# Screening effective electron masses of crystals that contain cadmium

Using LDA in GPAW, candidates from 9 crystals that contain cadmium are calculated one after the other until one has an effective electron mass within 0.007 mₑ of 0.127 mₑ. Earlier calculations already give the band gap of every candidate, listed below.

<table>
<tr><th>candidate</th><th>structure</th><th>band gap (eV)</th></tr>
<tr><td>CaCdSi2O6</td><td>C2/c</td><td>3.66</td></tr>
<tr><td>MgCdHgS3</td><td>P3m1</td><td>0.69</td></tr>
<tr><td>Li2CdSnS4</td><td>I-42m</td><td>1.80</td></tr>
<tr><td>Zn2Cd2SeS3</td><td>Pmm2</td><td>1.01</td></tr>
<tr><td>ZnCd5Te6</td><td>P3m1</td><td>0.61</td></tr>
<tr><td>CdZnS2</td><td>P-4m2</td><td>1.36</td></tr>
<tr><td>Cd2Hg3PbSe3S3</td><td>P31m</td><td>0.32</td></tr>
<tr><td>Zn8Cd2Te5Se4S</td><td>Pm</td><td>0.43</td></tr>
<tr><td>Mg2Cd2SeS3</td><td>Pmm2</td><td>1.56</td></tr>
</table>

Within crystals that contain cadmium, earlier results mostly pair a larger band gap with a larger effective electron mass. The selection follows this. The search starts with Mg2Cd2SeS3, whose effective electron mass comes out at 0.174 mₑ. Too high. Next is Zn2Cd2SeS3, which has a smaller band gap (1.01 eV), giving 0.114 mₑ. The linear estimate from the last two results is a band gap of about 1.13 eV. Of the crystals left, CdZnS2, at 1.36 eV, is nearest, and it gives 0.139 mₑ. Ending the search at this point. The runs made so far, read together with the search rule, place the band gap of the wanted crystal between 1.01 eV and 1.36 eV. No candidate left untried has a band gap in that interval. The nearest we came was CdZnS2's value of 0.139 mₑ.